Using UPET with PET-OMat-S, I looked for the shear strain between [1-100] and [11-20] at which the mean nearest-neighbour distance of GaAgO2 (R-3m) came to 2.048 Å, allowing a deviation of 0.002 Å. The calculations could only be run at 0, +2.25, +4.5 and +6.75 %.

My first run was at +6.75 %. It gave 2.016 Å. The result from the first run, made at an end setting, was too low. Because no setting existed past that end, the search could only continue in one direction, and +2.25 % gave 2.038 Å. Drawing a straight line through the last two results put the target at roughly +0.2 %, so I ran the closest available setting, 0 %. It gave 2.049 Å. That was within the tolerance of the target, so the search stopped there.